# A crystal with a chosen longitudinal speed of sound among crystals of space group P3m1

You wanted to know which of the 9 crystals of space group P3m1 has a longitudinal speed of sound of 4.195 km/s, within 0.200 km/s. Since the longitudinal speed of sound has to be calculated for one candidate at a time, I ran them one after another with PET-OMat-S in UPET 0.3.1. For each candidate, the mean nearest-neighbour distance is known from earlier calculations. Here they are:

```json
[
  {"candidate": "Al6PN5", "mean nearest-neighbour distance (Å)": 1.9401},
  {"candidate": "Al2InAsP2", "mean nearest-neighbour distance (Å)": 2.4499},
  {"candidate": "MoSiC2", "mean nearest-neighbour distance (Å)": 1.9314},
  {"candidate": "ZnCd7Te8", "mean nearest-neighbour distance (Å)": 2.8317},
  {"candidate": "AlMoN2", "mean nearest-neighbour distance (Å)": 1.9161},
  {"candidate": "In5Ni2Ag2Bi", "mean nearest-neighbour distance (Å)": 2.7958},
  {"candidate": "Ga5InAs6", "mean nearest-neighbour distance (Å)": 2.5019},
  {"candidate": "Hf2TaSiC2", "mean nearest-neighbour distance (Å)": 2.3301},
  {"candidate": "Hf3Fe8W", "mean nearest-neighbour distance (Å)": 2.5359}
]
```

In earlier results for crystals of space group P3m1, the ones with a larger mean nearest-neighbour distance mostly have a lower longitudinal speed of sound, so I picked candidates with that in mind.

The first candidate was ZnCd7Te8, with a longitudinal speed of sound of 3.085 km/s.

The value fell short, so I went on to Hf3Fe8W, whose mean nearest-neighbour distance of 2.5359 Å is smaller. It came out at 4.206 km/s.

This is therefore the crystal the search was meant to find, reached after two runs.